At which share of Pb replaced by Sr does the maximum zone-centre vibration frequency of PbF2 (fluorite) come to 342.96 cm⁻¹, within 1.00 cm⁻¹? We answer this with PBEsol calculations in VASP. Calculations are available only at 0, 25, 50, 75 and 100 %.

The calculation at 75 %, the starting point, gives 350.37 cm⁻¹.

The result lies above the target. To establish the direction, a second run at 100 % is needed, and it gives 350.73 cm⁻¹.

The direction of the last step was wrong. The run at 25 %, on the opposite side, yields 335.08 cm⁻¹.

The runs at 25 % and 75 % enclose the target. We therefore choose 50 %, between them, which gives 342.47 cm⁻¹.

With this, the search for 342.96 cm⁻¹ is complete after four runs.